The aim of this numerical experiment is to find the biaxial strain in the (0001) plane at which the mean nearest-neighbour distance of Mg2ZnCdO4 (P3m1) reaches 1.987 Å, within 0.001 Å, using PET-MAD-S 1.6 calculations in UPET 0.3.1. The setup permits computations at -1.2, 0, +1.2 and +2.4 %, and no further settings are included in the series.

At +1.2 %, the starting point of the search, the result is 1.997 Å.

As the current result is too high and stretching a crystal usually moves its atoms apart, the search continues on the side this indicates, with -1.2 %. That run gives 1.987 Å. Since this falls inside the tolerance, the search ends, after two runs in total.